We looked for a crystal among 13 films with (11-20) faces whose ionisation energy is 9.2 eV, with a tolerance of 0.2 eV. Each candidate was calculated in turn with HSEsol in VASP. All crystal structures come from an earlier relaxation with LDA.

The table below lists the band gap of each candidate, taken from earlier calculations.

| candidate | crystal structure | film | band gap (eV) |
|---|---|---|---|
| ScAlN2(11-20) | R3m | 9.7 Å | 3.10 |
| BP(11-20) | wurtzite | 9.5 Å | 1.86 |
| TlBiTeSe(11-20) | R3m | 8.7 Å | 1.22 |
| MgSnSeS(11-20) | R3m | 5.9 Å | 2.26 |
| CdHgSeS(11-20) | R3m | 8.4 Å | 1.89 |
| Hg2TeSe(11-20) | P3m1 | 8.8 Å | 1.44 |
| Cd2TeSe(11-20) | P3m1 | 8.8 Å | 2.37 |
| ScAlCu2O4(11-20) | P-3m1 | 7.5 Å | 3.02 |
| Al2InSb3(11-20) | P3m1 | 8.8 Å | 1.27 |
| AlIn2Sb3(11-20) | P3m1 | 9.0 Å | 1.26 |
| Na2YTlF8(11-20) | – | 8 Å, Tl at the surface | 5.42 |
| NaYF4(11-20) | R-3m | 5.7 Å | 7.98 |
| NaNbSeS(11-20) | P-6m2 | 8.5 Å | 0.47 |

Earlier results for films with (11-20) faces show that those with a larger band gap mostly have a higher ionisation energy. We used this to guide which candidate to try.

1. We started with ScAlCu2O4(11-20), which gives 5.0 eV.
2. Since this is too low, the next candidate should have a larger band gap. We chose NaYF4(11-20) (7.98 eV) and got 9.3 eV.

That is close enough, so this is the one.